Solution: picking one of the crystals of three elements with a set maximum zone-centre phonon frequency without LO shift

From 12 crystals of three elements, find one with a maximum zone-centre phonon frequency without LO shift of 298.6 cm⁻¹, to within 8.0 cm⁻¹. Candidates are calculated singly with r2SCAN in GPAW.

Earlier calculations give the following values of volume per atom for the candidates.

```
candidate              volume per atom (Å³)
CaCuAs (P6_3/mmc)                     19.96
MgHg3Te4 (P-43m)                      35.10
Li2MgPb (Heusler)                     19.47
AlIn2Sb3 (Imm2)                       33.00
ZnHg3Te4 (P-4m2)                      33.56
Li2GaRh (F-43m)                       13.20
TlBiS2 (R-3m)                         27.22
InAlSb2 (P3m1)                        32.01
LiMgCd (half-Heusler)                 22.42
AlB3As4 (Amm2)                        16.06
NaLi2As (Heusler)                     16.48
Lu3AlC (Pm-3m)                        21.01
```

Among crystals of three elements, a larger volume per atom has mostly gone with a lower maximum zone-centre phonon frequency without LO shift in earlier results, so the search uses this as a guide.

Candidate one, Li2GaRh, has a maximum zone-centre phonon frequency without LO shift of 436.1 cm⁻¹. The result lies above the target, so LiMgCd, whose volume per atom is larger at 22.42 Å³, is tried. It gives 361.5 cm⁻¹. A straight line through the last two results puts the target at a volume per atom of about 30.19 Å³. Of the crystals left, InAlSb2 comes nearest (32.01 Å³) and gives 309.4 cm⁻¹. Next comes ZnHg3Te4, whose volume per atom of 33.56 Å³ is nearest to 34.00 Å³, where a straight line through the last two results reaches the target. It gives 169.7 cm⁻¹. From the last two results, a linear estimate points to a volume per atom of about 32.13 Å³. Of the remaining crystals, AlIn2Sb3, at 33.00 Å³, is nearest. It gives 300.6 cm⁻¹. Since this result meets the target within the tolerance, this crystal is the answer.